Effective hole mass across crystals that contain oxygen and the search for a target value

The task is to pick out, from 11 crystals that contain oxygen, a crystal whose effective hole mass is 1.4 mₑ within 0.1 mₑ. Each candidate is calculated in turn with r2SCAN+rVV10, using VASP. I should mention that the geometries were relaxed with PBEsol before these calculations were done. The table below lists the minimum direct gap for each candidate, taken from earlier calculations.

```
candidate           minimum direct gap (eV)
Ti2SiGeN4O2 (P1)                      2.904
Sc3PO7 (R3m)                          5.589
AuAsP2O7 (C2)                         2.704
ZnAlInO4 (R3m)                        2.361
NaScTi2O6 (P4/mmm)                    2.357
TiSi3O8 (Immm)                        2.232
ScInSi2O7 (C2)                        4.240
ScNbO4 (I-4m2)                        2.778
SnSO (P2_13)                          0.681
NaReO4 (I4_1/a)                       3.816
YAsO4 (I4_1/a)                        4.529
```

In earlier results for crystals that contain oxygen, the ones with a larger minimum direct gap were mostly also the ones with a larger effective hole mass, and that guided the order of the search.

1. Starting with YAsO4, the result was 1.8 mₑ.
2. That is too high, so the next candidate has a smaller minimum direct gap: NaReO4, with 3.816 eV. It gave 3.0 mₑ.
3. Here the rule of thumb failed: NaReO4 moved the result away from the target. Other things besides the minimum direct gap play a part, and the search went on. Since the result is above the target, I moved to a smaller minimum direct gap and took SnSO (0.681 eV), which gave 1.4 mₑ.

Since that is close enough to 1.4 mₑ, this crystal is the one the search was meant to find, and the search ends after three runs.